Screening crystals that contain palladium for a target Debye temperature

We screen 12 crystals that contain palladium for a Debye temperature of 414 K, within 3 K, calculating one candidate after another with EAM in LAMMPS. Each candidate's volume per atom, as obtained in earlier calculations, is given in the table.

```
candidate    structure  volume per atom (Å³)
FeCo2Pd3            Cm                 13.19
Pd7W             Fm-3m                 15.23
FeCoPd2         P4/mmm                 13.26
Co2Ni2CuPd3       Pmm2                 12.74
Co3Pd             Cmmm                 12.29
Cu7Pd            Fm-3m                 12.25
FePd2Pt           Pmmm                 13.84
FeCoPd4             Cm                 13.78
CoNiPd            P3m1                 12.55
Fe9CoPd2        P4/mmm                 12.06
FeNiPdPt          Pmm2                 12.96
FeCo2Pd           P2/m                 12.35
```

In crystals that contain palladium, earlier results link a larger volume per atom mostly to a lower Debye temperature. This trend guides which candidate comes next.

We start with Cu7Pd, which gives 283 K. Since the value falls short of the target, Fe9CoPd2 follows, with a smaller volume per atom (12.06 Å³) and a result of 412 K. This lies within tolerance, so this crystal is the one sought.